Which of 13 palladium-doped crystals has a change in volume per atom of 1.818 %, within 0.100 %? Candidates are calculated one at a time, using PET-OMat-S in UPET. The distance to the site's neighbours of every candidate is known from earlier calculations. It is listed below.

```
candidate,crystal structure,defect,mean distance to neighbours (Å)
FeNiB,Amm2,"Pd-doped, cell of 24 atoms",2.541
ZrHfTi2O8,Imm2,"Pd-doped, cell of 36 atoms",2.038
Si3N4,P31c,"Pd-doped, cell of 28 atoms",1.998
FePt3,P4/mmm,"Pd-doped, cell of 32 atoms",2.761
V3Cu2,I4/mmm,"Pd-doped, cell of 25 atoms",2.763
NiPtSi2,Pmn2_1,"Pd-doped, cell of 32 atoms",2.665
PtBi2,P31m,"Pd-doped, cell of 27 atoms",2.897
Ni,fcc,"Pd-doped, cell of 27 atoms",2.530
AgAu3,Cu3Au type,"Pd-doped, cell of 32 atoms",2.913
LiF,rock salt,"Pd-doped, cell of 54 atoms",2.266
Pt3Rh,P4/mmm,"Pd-doped, +2.4% biaxial strain in the (001) plane, cell of 32 atoms",2.786
FeCo4Ni4,I4/mmm,"Pd-doped, cell of 27 atoms",2.542
ZnTe,zinc blende,"Pd-doped, cell of 32 atoms",2.652
```

The choice is guided by earlier results for palladium-doped crystals. There, a larger distance to the site's neighbours usually means a smaller change in volume per atom.

Candidate one is Pd-doped Pt3Rh. Result: −0.086 %.

The result falls short of the target. So the search moves to a smaller distance to the site's neighbours, picking Pd-doped Ni (2.530 Å). The result is 1.778 %.

This crystal meets the target of 1.818 %. The search stops.